### Among crystals that contain potassium: finding a crystal with a given minimum direct gap

The question was which of 12 crystals that contain potassium had a minimum direct gap of 9.3 eV, within 0.2 eV. We calculated the minimum direct gap one candidate at a time, with PBE0@PBE in GPAW 26.7.0. The geometries came from an earlier relaxation with PBEsol.

The table below lists the known mean atomic mass of each candidate.

```
candidate          mean atomic mass (u)
KCl (rock salt)                   37.27
K2SeBr6 (Fm-3m)                   70.73
Rb2K3Cl5 (C2/m)                   46.55
KYO2 (R-3m)                       40.00
K2Hg3Ge2S8 (C2)                   72.11
KTlCl2 (P-3m1)                    78.59
KNaF2 (R-3m)                      25.02
KClF2 (R-3m)                      28.14
CsKCl2 (Cmcm)                     60.73
K6BiSbO8 (P2)                     43.33
KYF4 (R-3m)                       34.00
KCaNbPbO6 (F-43m)                 47.53
```

For crystals that contain potassium, earlier data linked mean atomic mass and minimum direct gap. A higher mean atomic mass mostly came with a smaller minimum direct gap. That guided which candidate we tried.

The search began with KYO2, which gave 6.8 eV. Below the target. A crystal with a lower mean atomic mass was needed. We took KNaF2 (25.02 u), which gave 9.2 eV. The crystal matched the target. We stopped here.